The task in this entry is to find the biaxial strain in the (001) plane at which the density of ZnSiN2 (P2_1/c) comes to 4.77 g/cm³, with a tolerance of 0.01 g/cm³. I use LDA in CP2K 2026.2. Only the settings -1.5, -1, -0.5 and 0 % are open to calculation.

I start at -1.5 % and obtain 4.87 g/cm³. Because stretching a crystal usually lowers its density, a value that is too high tells me which side to search. I choose -1 % and obtain 4.83 g/cm³. The last step went the right way but not far enough, so I go on to -0.5 %. It gives 4.80 g/cm³. The linear estimate through the last two points is 0.00 %. Taking the nearest available setting, 0 %, I obtain 4.77 g/cm³. With this value inside the tolerance, the search is complete after four runs.